**Tuning the mean nearest-neighbour distance of In2TeSe (R3m) by pressure**

The task is to locate the pressure at which In2TeSe (R3m) reaches a mean nearest-neighbour distance of 2.6866 Å, with a tolerance of 0.0040 Å. Calculations were done with r2SCAN+D3(BJ) in GPAW. Only the following settings can be checked: 0, 2, 4 and 8 GPa.

First, at 0 GPa: 2.7350 Å. Current result: too high. It is known that pressure usually brings the atoms closer together. That points to 4 GPa, which gives 2.6848 Å. The result meets the target (2.6866 Å) within tolerance. Search complete. For reference, interpolation gives about 3.86 GPa as the setting for exactly 2.6866 Å.